In this exercise, the Young's modulus of 9 crystals that contain bismuth is calculated candidate by candidate with SevenNet-l3i5 in SevenNet, until one is found at 25.38 GPa within 4.00 GPa.

We begin from the values of mean nearest-neighbour distance found in earlier calculations, which are given for each candidate in the table.

```
candidate   structure  mean nearest-neighbour distance (Å)
Bi2SbAs3           Cm                               2.7103
NbBiO4           Cmmm                               2.0671
Ba2PbBiS6        C2/m                               2.7516
Hf6BiSb         P-6m2                               3.1043
CdBiO3             R3                               2.2165
Ba3Na3Bi2P        P-6                               3.3151
LaTiBiO6         P312                               2.0628
LiAgBi2O6          R3                               2.1736
TiAlBi2O6          R3                               2.0202
```

Earlier results for crystals that contain bismuth show that those with a larger mean nearest-neighbour distance mostly have a lower Young's modulus. This guides the choice of the next candidate. The search starts at CdBiO3, whose calculated Young's modulus is 82.39 GPa. The value lies above the target, which points to a crystal with a larger mean nearest-neighbour distance. For Ba2PbBiS6, with 2.7516 Å, the result is 23.41 GPa. The result matches the target of 25.38 GPa within the tolerance, so this is the crystal we were looking for.